We seek the shear strain between [11-20] and [0001] that brings the maximum zone-centre phonon frequency without LO shift of KNaF2 (R-3m) to 282.69 cm⁻¹, within 0.40 cm⁻¹, using PBEsol calculations in VASP 6.6.1. Runs can be made only at 0, +2.25, +4.5 and +6.75 %.

Run 1 (+4.5 %): 286.68 cm⁻¹. The result exceeds the target. To find the direction, a second run is made at +2.25 %, giving 283.52 cm⁻¹. Since the last step did not go far enough, the next run is further on, at 0 %. Result: 282.45 cm⁻¹. That meets the target of 282.69 cm⁻¹ within the tolerance, so no further run is needed.